# Crystals of space group I-4m2: search for a given band gap

To find which of 15 crystals of space group I-4m2 reaches a band gap of 0.48 eV within 0.05 eV, we ran rSCAN calculations in VASP, one candidate at a time. We did not relax the structures again. They had been relaxed earlier with r2SCAN. We used the known mean atomic mass of the candidates, listed here.

```
candidate   mean atomic mass (u)
PbBiSbTe4                  149.8
ReMoB2                      75.9
In3AsP2                     80.2
CsAlF4                      39.3
AlIn2Sb3                   103.7
Hg5Te4Se                   159.2
AlGa2SbAs2                  73.0
Sc2SnTe4                   102.7
Sc2GeTe4                    96.1
GeSb2S4                     63.5
GeBi2Te4                   143.0
CdCu4O5                     44.7
Y2ScInN4                    49.2
Zn4CdO5                     45.4
Ga2GeTe4                   103.2
```

We used a trend from earlier results for crystals of space group I-4m2: those with a higher mean atomic mass mostly have a smaller band gap.

1. A first calculation for Ga2GeTe4 gave 0.00 eV.
2. Too low. The next candidate, Sc2GeTe4, had a lower mean atomic mass of 96.1 u and came out at 0.45 eV.

It was within the tolerance, so this crystal was the one sought and the search stopped.